Tuning the change in volume per atom of Ti2InC (P6_3/mmc) by pressure

At which pressure does the change in volume per atom of Ti2InC (P6_3/mmc) come to -2.9 %, within 0.3 %? Calculations with PET-OMAD-S in UPET answer this. Runs are available only at the following settings: 2.5, 5, 7.5 and 10 GPa.

A first run at 5 GPa yields -3.6 %. That is too low. One run does not show which way to go, so a second run follows at 7.5 GPa. It gives -5.1 %. The result got further from the target, so the next try is at 2.5 GPa, on the other side, with a result of -1.9 %. Between 2.5 GPa and 5 GPa there is no available setting, and neither of them comes within the tolerance of the target. The target, -2.9 %, still lies between their two results. The closer of the pair is 5 GPa, at -3.6 %, and a straight-line estimate places the target at about 4.0 GPa.